Films with (100) faces: picking one by its net spin moment per atom

Which of these 12 films with (100) faces has a net spin moment per atom of 0.335 μB, within 0.060 μB? We find out by running PBEsol in Quantum ESPRESSO on one candidate at a time.

The table below collects the density of states near the Fermi level of each candidate, as earlier calculations give it.

| candidate | crystal structure | film | DOS within 0.2 eV of the Fermi level (states/eV per atom) |
|---|---|---|---|
| MnCuAs(100) | P4/nmm | 3.5 Å | 0.7 |
| Mn4BP3(100) | – | 10 Å, B at the surface | 0.6 |
| Co2NiPt3(100) | C2/m | 6.5 Å | 1.4 |
| MnCoAs(100) | Pmm2 | 8.8 Å | 0.9 |
| FeCo2Ni(100) | I-4m2 | 7.0 Å | 1.1 |
| CaCoNiAs2(100) | I-4m2 | 4.0 Å | 0.6 |
| CoNiCu(100) | C2/m | 6.1 Å | 1.5 |
| VO2(100) | P4_2/mnm | 4.5 Å | 0.4 |
| LaMnSi(100) | P4/nmm | 10.0 Å | 0.8 |
| MnFeNi(100) | I4mm | 3.6 Å | 1.2 |
| NiCu(100) | C2/m | 13.6 Å | 1.1 |
| AlCoPt(100) | I4mm | 6.9 Å | 0.8 |

If we look at earlier results for films with (100) faces, a higher density of states near the Fermi level mostly comes with a larger net spin moment per atom. We choose the next candidate with that in mind. The first candidate is LaMnSi(100), which gives 0.585 μB. That is too high, so we pick a crystal with a lower density of states near the Fermi level: MnCuAs(100), at 0.7 states/eV per atom, which gives 1.103 μB. The result for MnCuAs(100) moves away from the target, against the rule of thumb, so density of states near the Fermi level is not all that matters. We keep searching. Since we're above the target, we try Mn4BP3(100), with its lower density of states near the Fermi level of 0.6 states/eV per atom. It gives 0.759 μB. Too high. We move to a lower density of states near the Fermi level and take VO2(100), whose density of states near the Fermi level is 0.4 states/eV per atom. It gives 0.333 μB. So this is the crystal we are looking for, and we stop after four runs.